At which biaxial strain in the (001) plane does AlGa2As2P (Imm2) have a density of 4.083 g/cm³? Tolerance 0.005 g/cm³. Runs use RPBE in GPAW. We can compute at -1, -0.5, 0, +0.5 and +1 % and at no other settings.

At 0 % the value is 4.094 g/cm³. Value too high at this point. Stretching a crystal usually lowers its density, so we try +0.5 % next. The run gives 4.071 g/cm³. The search ends here. The results for 0 % and +0.5 % bracket 4.083 g/cm³, but both miss the tolerance. 0 % comes closest with 4.094 g/cm³. A line through the two results hits 4.083 g/cm³ near +0.24 %.